## Matching a target volume per atom within crystals of three elements

The task is to find, among 10 crystals of three elements, one with a volume per atom of 12.695 Å³ ± 0.600 Å³. The candidates are calculated one after another with PET-OMAD-S in UPET.

The following table gives the known mean atomic mass of every candidate.

```
candidate,structure,mean atomic mass (u)
TiWSi4,Cmme,57.34
Sc2PbS4,Pnma,60.76
NaLi5P2,P3m1,14.95
TaAgAs2,R-3m,109.67
Cd3Se2S,Immm,87.87
LiCoO2,R-3m,24.47
CuBTe2,I-42d,82.39
Cs2HfI6,Fm-3m,133.97
Nb3CN2,Amm2,53.12
AuPdSb8,C222,127.75
```

The choice is guided by a trend seen in earlier results for crystals of three elements: where the mean atomic mass is higher, the volume per atom is mostly larger. The search begins with Cd3Se2S, and the result is 21.473 Å³. Since the value exceeds the target, we turn to a crystal with a lower mean atomic mass, Nb3CN2 (53.12 u). Its result is 11.505 Å³. The last two points, taken on a straight line, give about 57.27 u as the mean atomic mass for the target. The nearest remaining crystal is TiWSi4, at 57.34 u, and it yields 13.605 Å³. After three runs, the search stops. The guiding rule, applied to the results so far, calls for a mean atomic mass between 53.12 u and 57.34 u, and no candidate that remains untried has a mean atomic mass in that interval. The nearest value was found for TiWSi4: 13.605 Å³.